# Screening crystals that contain lead by minimum direct gap

Question: which of these 14 crystals that contain lead reaches a minimum direct gap of 3.3 eV, within 0.1 eV? We answer it with r2SCAN in VASP, one candidate per run. Before these calculations, the structures were relaxed with a different method, PBEsol. The mean atomic mass of each candidate is already known. It is listed below.

| candidate | structure | mean atomic mass (u) |
|---|---|---|
| BaSn2PbO6 | Pmm2 | 68 |
| RbKPb2I6 | P4/mmm | 130 |
| KTlPb2I6 | P4/mmm | 142 |
| Cd4PbTe4Se | R3m | 125 |
| Pb2TeSe | R-3m | 155 |
| ZrTiGePbO6 | Pmm2 | 51 |
| SrTi2PbO6 | Pmm2 | 49 |
| HfTiPb2O6 | I4mm | 74 |
| YInPb2Se5 | Cmc2_1 | 113 |
| SrZrTiPbO6 | Pmm2 | 53 |
| SnPb4Te5 | R-3m | 159 |
| Sr2SnPbO6 | P4mm | 60 |
| SnPb4S5 | R-3m | 111 |
| ZrSnPb2O6 | Amm2 | 72 |

Earlier results for crystals that contain lead show a pattern. Those with a higher mean atomic mass mostly have a smaller minimum direct gap. This guides our choice.

Candidate 1 is Pb2TeSe. We get a minimum direct gap of 0.8 eV. The value is below the target. So the next crystal should have a lower mean atomic mass. SrZrTiPbO6 has 53 u, and it gives 3.3 eV. This value is close enough to 3.3 eV. We have found our crystal.